Finding the biaxial strain in the (001) plane that gives BaSnO3 (cubic perovskite) a chosen volume per atom

This search concerns BaSnO3 (cubic perovskite). We want its volume per atom to come to 15.18 Å³, within 0.02 Å³, by choosing the biaxial strain in the (001) plane. Each setting is calculated with revPBE in SIESTA. Only a fixed set of settings is available. These are -0.5, 0, +0.5 and +1 %.

At −0.5 %, the first run gives 14.97 Å³.

The last result was too low. The next step follows from the fact that stretching a crystal usually gives it more volume. We therefore try +0.5 %. The run gives 15.19 Å³. The value lies within the tolerance. We stop after two runs.